## Finding the biaxial strain in the (0001) plane that gives Ga2TeSe (R3m) a chosen volume per atom

The goal is the biaxial strain in the (0001) plane at which Ga2TeSe (R3m) has a volume per atom of 25.87 Å³, to within 0.06 Å³. Each run uses LDA in SIESTA. Only -2, -1, 0, +1 and +2 % are open to calculation.

The first setting tried is 0 %. It yields 26.15 Å³. The result is too high, and stretching a crystal usually gives it more volume. So −1 % is the next setting. It yields 25.85 Å³. This meets the target, 25.87 Å³, within the tolerance. The search took two runs.